**Matching a required Debye temperature of BaAlGeH (P3m1) through the biaxial strain in the (0001) plane**

For BaAlGeH (P3m1), the biaxial strain in the (0001) plane was varied to bring the Debye temperature to 351.4 K, within 0.7 K. Each run was a PBEsol calculation in Quantum ESPRESSO. We were able to run the calculations at -2, -1, 0, +1 and +2 % and at no other settings.

The first setting tried was 0 %, and the result was 346.0 K. The value was below the target. Since one run could not show the direction, a second run was made at −2 %, which gave 351.0 K. As this was close enough to 351.4 K, the search was finished.